## Screening crystals that contain nitrogen by phonon-limited resistivity at 300 K

Among 11 crystals that contain nitrogen, one with a phonon-limited resistivity at 300 K of 15.7 μΩ cm (tolerance 0.6 μΩ cm) is sought. Each candidate is calculated separately, PBEsol in the unnamed code.

Each candidate's Drude plasma energy is already known from earlier calculations, as listed below.

| candidate | structure | Drude plasma energy (eV) |
|---|---|---|
| Hf2N | Pnnm | 3.950 |
| Sc2HfN3 | P-3m1 | 5.383 |
| Hf3CN2 | P-3m1 | 7.632 |
| ZrTi2N | Cmmm | 3.562 |
| Sc2TiN3 | P-3m1 | 4.518 |
| Ti3CN2 | P-3m1 | 6.614 |
| TiVN | P4/nmm | 4.830 |
| Zr2N | Pnnm | 4.009 |
| Nb2VCN2 | Amm2 | 3.304 |
| Sc2ZrN3 | P-3m1 | 5.000 |
| TaNb2CN2 | Amm2 | 3.661 |

The choice of candidates follows a trend seen earlier for crystals that contain nitrogen. Those with a higher Drude plasma energy mostly have a lower phonon-limited resistivity at 300 K.

1. Zr2N is calculated first and gives 23.1 μΩ cm.
2. Too high. Sc2HfN3, whose Drude plasma energy is 5.383 eV, is higher in Drude plasma energy and gives 12.3 μΩ cm.
3. A linear estimate puts the target at a Drude plasma energy of about 4.950 eV. Sc2ZrN3 comes nearest with 5.000 eV and yields 15.9 μΩ cm.

The result is close enough to 15.7 μΩ cm, and the search ends with this crystal.